### Adjusting the pressure to obtain a given lattice parameter a in Ni2Pd7Sn2Sb (P-3m1)

The aim here is to find the pressure that gives Ni2Pd7Sn2Sb (P-3m1) a lattice parameter a of 4.35 Å within 0.01 Å. All calculations were done with PBEsol in VASP. Only 0, 4, 8 and 12 GPa can be used as settings.

I started at 0 GPa, which gives 4.40 Å. At this point the result was too high. It is known that pressure usually shortens the lattice parameters, so the next run used 4 GPa and gave 4.37 Å. A straight line through the last two runs reaches the target at about 6.7 GPa. The nearest available setting is 8 GPa, which gives 4.35 Å. The value is within the tolerance, so the search was complete after three runs.